To find where the mean nearest-neighbour distance of SiO2 (Imma) equals 1.6351 Å within 0.0005 Å, we vary the biaxial strain in the (100) plane and calculate each setting with Tersoff in LAMMPS 22 Jul 2025. We compute this quantity only at -0.8, 0, +0.8 and +1.6 %.

The search begins at 0 %, which yields 1.6382 Å.
So far the value is too high. The known trend that stretching a crystal usually moves its atoms apart points toward -0.8 %, and the run there produces 1.6352 Å.
This result lies within the tolerance, and the search ends.